## Which strain along [110] under uniaxial stress gives InAs (zinc blende) the wanted mean nearest-neighbour distance

To find the strain along [110] under uniaxial stress at which the mean nearest-neighbour distance of InAs (zinc blende) is 2.6645 Å, within 0.0008 Å, I ran a series of calculations with PET-OMat-S in UPET 0.3.1. Runs are possible only at -2.25, -1.5, -0.75 and 0 %, so that is the set of settings to choose from.

The first setting was 0 %, with a result of 2.6813 Å. Since the value was too high and stretching a crystal usually moves its atoms apart, the sensible next step was -1.5 %. It gave 2.6700 Å. From a linear estimate based on the last two runs, the target should lie near -2.23 %, so I went to the nearest available setting, -2.25 %, and got 2.6646 Å. Since this lies within the tolerance, the search was complete after three runs.